The aim is to find, among 11 crystals that contain sulfur, a crystal whose band gap is 2.46 eV within 0.08 eV. We use HSE06@PBE in GPAW 26.7.0 and calculate one candidate at a time. The structures used here come from an earlier relaxation with r2SCAN. For guidance, the table below gives the known mean atomic mass of each candidate.

```
candidate,mean atomic mass (u)
KInS2 (R-3m),54.5
Na3NbS4 (I-43m),36.3
K3NaS2O8 (P-3m1),23.7
Zn3Se2S (Cmc2_1),64.4
P2S5 (Fdd2),31.7
InAgS2 (P-4m2),71.7
Zn2BeHg3S6 (Cm),77.8
Cd5HgSeS5 (Cm),83.5
TaNbS5 (Pmm2),62.0
Ge2SnS4O2 (P1),47.1
Na4Mg2SeS3 (P1),31.6
```

Earlier results for crystals that contain sulfur show that those with a higher mean atomic mass mostly have a smaller band gap. This guides the choice of candidates.

The first candidate is Na3NbS4, and its band gap comes out as 2.94 eV. We need a lower value, so we choose Ge2SnS4O2 with its higher mean atomic mass of 47.1 u. It gives 2.48 eV. The search ends here, since this crystal is the one sought.